The density of crystals of space group Fm-3m: a screening

Among 11 crystals of space group Fm-3m, we look for one that reaches a density of 3.0 g/cm³, within 0.2 g/cm³, calculating each candidate with PBEsol in Quantum ESPRESSO.

For every candidate, we already know the mean atomic mass, listed here:

| candidate | mean atomic mass (u) |
|---|---|
| LaYSc2O6 | 41.37 |
| Cs3Sb | 130.12 |
| Cs3BiCl6 | 82.04 |
| Ag3W | 126.86 |
| Cs2CdPbF6 | 69.94 |
| Ba2FePbO6 | 63.37 |
| Mg2CuAuF6 | 42.31 |
| Ba2NbRuO6 | 56.46 |
| K2NaAlF6 | 24.22 |
| KB3H3 | 10.65 |
| Rb2KCrF6 | 37.60 |

Earlier results for crystals of space group Fm-3m show that those with a higher mean atomic mass mostly have a higher density, and this guides the choice of the next candidate. Starting with KB3H3, we find a density of 1.5 g/cm³. Too low, so we pick a crystal with a higher mean atomic mass, namely K2NaAlF6 at 24.22 u. It yields 3.0 g/cm³. This crystal is therefore the one the search looks for.